# Search of crystals that contain tin for a wanted Fermi velocity

The question was which of 11 crystals that contain tin has a Fermi velocity of 3.26 ×10⁵ m/s, within 0.30 ×10⁵ m/s. The Fermi velocity was calculated with r2SCAN+rVV10 in VASP, for one candidate at a time. All structures used here had first been relaxed with PBEsol.

The candidates are listed below together with their mean atomic mass, known from before.

<table>
<tr><th>candidate</th><th>mean atomic mass (u)</th></tr>
<tr><td>InAg2Sn (P4/mmm)</td><td>112.32</td></tr>
<tr><td>SrGeSn (P-6m2)</td><td>92.99</td></tr>
<tr><td>TiNi2Sn (Heusler)</td><td>70.99</td></tr>
<tr><td>NiCuAuSn (F-43m)</td><td>109.48</td></tr>
<tr><td>SiGeSn2 (Cm)</td><td>84.53</td></tr>
<tr><td>InNiCuSn (F-43m)</td><td>88.94</td></tr>
<tr><td>InAu2Sn (P4/mmm)</td><td>156.87</td></tr>
<tr><td>HfNi2Sn (Heusler)</td><td>103.65</td></tr>
<tr><td>ZrNi2Sn (Heusler)</td><td>81.83</td></tr>
<tr><td>Fe3Sn (Fm-3m)</td><td>71.56</td></tr>
<tr><td>MnNi2Sn (Heusler)</td><td>72.76</td></tr>
</table>

The candidates were chosen with the help of earlier results for crystals that contain tin, in which a higher mean atomic mass mostly goes together with a higher Fermi velocity.

The first candidate taken was InAg2Sn, and its Fermi velocity came out as 12.20 ×10⁵ m/s.

Too high a result was obtained, and the next candidate, TiNi2Sn, was picked for its lower mean atomic mass of 70.99 u. Its result is 3.39 ×10⁵ m/s.

The tolerance is met, so this is the crystal that was being looked for.